## Biaxial strain in the (0001) plane and the mean nearest-neighbour distance of InBSbP (R3m)

This section asks one question. What biaxial strain in the (0001) plane gives InBSbP (R3m) a mean nearest-neighbour distance of 2.17 Å, within 0.01 Å? Runs with PET-MAD-S 1.6 in UPET settle it. We can compute results at -1.5, 0, +1.5 and +3 %, and at no other setting.

A first run at 0 % gives 2.19 Å. A value that is too high calls for a change of setting. Since stretching a crystal usually moves its atoms apart, the change went toward -1.5 %. This gave 2.17 Å. The result lies within the tolerance. No further runs are needed.